We want a volume per atom of 9.472 Å³ for GeO2 (rutile), within 0.010 Å³. The setting to change is the biaxial strain in the (110) plane. All runs are LDA calculations in SIESTA 5.4.2. We can only run the calculation at 0, +0.5, +1 and +1.5 %. No other settings are available.

The first setting is +1.5 %. It gives 9.634 Å³.

From physics we know that stretching a crystal usually gives it more volume. The current value is too high, so we move to +0.5 %. The result is 9.473 Å³.

It is within the tolerance. So two runs were enough to reach the target.